## Finding the right strain along [010] under uniaxial stress for a chosen mean nearest-neighbour distance in MgZnF4 (Cmmm)

The aim is to find the strain along [010] under uniaxial stress that gives MgZnF4 (Cmmm) a mean nearest-neighbour distance of 1.9817 Å, within 0.0010 Å. This is worked out with a series of calculations using PET-MAD-S 1.6 in UPET 0.3.1. The choice is limited to the settings that can actually be calculated, namely -1.6, -0.8, 0, +0.8 and +1.6 %.

A first calculation at 0 % yields 1.9934 Å.

Physics gives a clear hint here, since stretching a crystal usually moves its atoms apart. As the value so far is too high, the next step is -0.8 %, which yields 1.9874 Å.

Drawing a straight line through the last two results puts the target near -1.56 %. We take -1.6 %, the closest setting on offer, and get 1.9817 Å.

The run at -1.6 %, with 1.9817 Å, meets the target, and the search ends after three runs.